### Screening crystals that contain silicon for a target minimum direct gap

I am looking for a crystal among 13 crystals that contain silicon whose minimum direct gap is 1.74 eV, give or take 0.20 eV. Each candidate is calculated separately with PBEsol in VASP. I collected the mean nearest-neighbour distance of the candidates from earlier calculations in the following table.

| candidate | structure | mean nearest-neighbour distance (Å) |
|---|---|---|
| SiO2 | P2_1 | 1.615 |
| Si7Sn | Pmm2 | 2.378 |
| SiSn6O8 | F-43m | 1.948 |
| Li4Zr2SiGeO10 | P-4m2 | 1.837 |
| TiSiO4 | I-4 | 1.655 |
| NaSi2N3 | Cmc2_1 | 1.831 |
| ZrSi3Ge2N8 | Cc | 1.775 |
| Hf2SiGeO8 | Pmmm | 1.916 |
| LaTaSiGeO8 | I-4m2 | 1.792 |
| Mg2TiSiO6 | R3 | 1.858 |
| BaSi6N8 | Imm2 | 1.788 |
| HfWSi2O8 | Imm2 | 1.803 |
| HfSi4GeN8 | I-4 | 1.767 |

Earlier results for crystals that contain silicon show that those with a larger mean nearest-neighbour distance mostly have a smaller minimum direct gap. This relation guides the choice among the candidates.

The first candidate is Mg2TiSiO6, with a minimum direct gap of 3.50 eV.

The value lies above the target, which points to a larger mean nearest-neighbour distance. The next candidate is SiSn6O8, with 1.948 Å, and it yields 1.60 eV.

That is within tolerance of the target, so this is the crystal the search was for.